Identifying a candidate with the required minimum optical phonon frequency among crystals that contain aluminium

Among 13 crystals that contain aluminium, one is sought whose minimum optical phonon frequency equals 31.1 cm⁻¹ to within 7.0 cm⁻¹. Calculations with PET-OMAD-S in UPET are made for a single candidate at a time. The bulk modulus of each candidate is known from earlier calculations and is listed below.

```
candidate,bulk modulus (GPa)
AlGa3Sb2P2 (Pmm2),62
Al2Mo (CdI2 type),155
MgZrAl4N6 (Cm),170
AlIn4Sb5 (R3m),42
ScAl2N3 (I-4m2),175
AlCuAg (P3m1),111
Sc3Al2GaN6 (R3),159
GaAlAs2 (I-42d),65
Al4Bi2SbAs (P-42m),48
AlCuRu (half-Heusler),161
AlIn3Sb4 (P-4m2),43
AlPtW6 (Pm-3),276
LaAl2 (cubic Laves),62
```

Among crystals that contain aluminium, a higher bulk modulus has mostly gone with a higher minimum optical phonon frequency in earlier results. This trend is used to choose which candidate to try.

The search starts with MgZrAl4N6, which gives 195.5 cm⁻¹. Since the result is above the target, AlIn4Sb5 is chosen next for its lower bulk modulus of 42 GPa. Its result is 26.8 cm⁻¹. With this the search is complete after two runs: this is the crystal required.